**Maximum zone-centre phonon frequency without LO shift among crystals that contain lead**

Here the candidates are 12 crystals that contain lead, and the target is a maximum zone-centre phonon frequency without LO shift of 181.96 cm⁻¹ within 6.00 cm⁻¹. We compute it with PBE in Quantum ESPRESSO for one crystal at a time. Below is the mean atomic mass of each candidate, known before the search starts.

```
candidate,mean atomic mass (u)
ZnPbS2 (R-3m),84.2
TlPbI3 (cubic perovskite),158.5
MgPb (P4/mmm),115.8
PbSnS2 (R-3m),97.5
PbClF (P6_3/mmc),87.2
PbIBr (P4/nmm),138.0
Ge2PbS3 (P-3m1),74.8
Pb2SeS (R-3m),131.4
CaPb3 (Cu3Au type),165.4
PbTiO3 (P4mm),60.6
Au2Pb (cubic Laves),200.4
CdPbCl4 (P4/mmm),76.9
```

What we know from crystals that contain lead is that a higher mean atomic mass tends to come with a lower maximum zone-centre phonon frequency without LO shift. The choice of candidates follows from this.

1. The first calculation, for TlPbI3, gives 71.88 cm⁻¹.
2. The result is below target, so Pb2SeS, with a lower mean atomic mass of 131.4 u, is next. It gives 181.74 cm⁻¹.

This crystal matches the target of 181.96 cm⁻¹, and the search ends after two runs.